Target: a strain normal to the plane of −1.653 % ± 0.200 % for Ag2Te (P2_1/c). Runs with PBEsol in the unnamed code vary the biaxial strain in the (001) plane until the target is met. Runs are possible only at -1.5, -0.75, +0.75 and +1.5 %.

We start at −0.75 % and get 0.881 %. With the value too high, the search turns to +0.75 %, because a crystal that is stretched in a plane usually gets thinner across it. The run gives −0.898 %.

The linear estimate from the last two runs is about +1.39 %. We run at +1.5 %, the closest available setting, and get −1.789 %. The result is close enough to the target of −1.653 %. The search stops here.